### TaNbN (Cm): share of Nb replaced by V required for a specified lattice parameter b

The task is to find the share of Nb replaced by V at which the lattice parameter b of TaNbN (Cm) reaches 8.968 Å, within 0.020 Å. Each run is an r2SCAN calculation in VASP. The set of permitted settings is limited to 0, 33.3, 66.7 and 100 %.

The search starts at 100 %, where the result is 8.844 Å. Only settings on one side of the first run remain, since that run sat at the end of the range and fell below the target. Running 66.7 % gives 8.971 Å. With this result inside the tolerance, the workflow finishes after two runs.